## A crystal with a chosen substitution energy among point defects in crystals that contain aluminium

For 16 point defects in crystals that contain aluminium I look for a substitution energy of 1.578 eV, allowing 0.200 eV. The substitution energy is calculated in VASP with PBE, one candidate after another.

The following table collects the distances to the site's neighbours of the candidates, taken from earlier calculations.

| candidate | crystal structure | defect | mean distance to neighbours (Å) |
|---|---|---|---|
| ScAlN2 | Cm | Ge-doped, cell of 36 atoms | 1.87 |
| Al4CuIr | R-3m | Pt-doped, cell of 24 atoms | 2.57 |
| AlInS3 | R32 | Sn-doped, cell of 30 atoms | 2.70 |
| Al2O3 | R-3 | Ce-doped, cell of 40 atoms | 2.27 |
| Al3Pt2 | P-3m1 | Cd-doped, cell of 30 atoms | 2.73 |
| Al3Pd2 | P-3m1 | Pt-doped, cell of 30 atoms | 2.71 |
| Al2AsP | R3m | S-doped, +1.2% biaxial strain in the (0001) plane, cell of 28 atoms | 2.46 |
| Al4As3P | P-43m | Zn-doped, cell of 32 atoms | 2.46 |
| Al6CoRh | P-6m2 | Si-doped, cell of 32 atoms | 2.38 |
| CaAl2 | cubic Laves | Sn-doped, cell of 24 atoms | 2.95 |
| Li2VAlO4 | P2/m | Sn-doped, cell of 32 atoms | 2.09 |
| Al6Sb2As3P | Cm | Sn-doped, cell of 24 atoms | 2.62 |
| AlGa4InSb6 | P3m1 | Zn-doped, cell of 36 atoms | 2.67 |
| Al6Re | Cmcm | Zn-doped, cell of 28 atoms | 2.81 |
| AlNiCuRu | F-43m | Ga-doped, cell of 32 atoms | 2.57 |
| Al3GaSb2P2 | P-4m2 | C-doped, cell of 32 atoms | 2.04 |

The choice is guided by a trend seen earlier for point defects in crystals that contain aluminium. Where the distance to the site's neighbours is larger, the substitution energy is mostly lower.

A first calculation, for Zn-doped Al6Re, gives a substitution energy of 0.175 eV. That is too low, so I turn to a crystal with a smaller distance to the site's neighbours: Pt-doped Al4CuIr, whose distance to the site's neighbours is 2.57 Å. It gives -0.478 eV. Contrary to the rule of thumb, Pt-doped Al4CuIr lands further from the target. The distance to the site's neighbours evidently does not decide everything, and the search goes on. Since the result lies below the target, I choose a candidate with a smaller distance to the site's neighbours. It is Ce-doped Al2O3 (2.27 Å), and the result is 1.591 eV. This is the crystal I was looking for.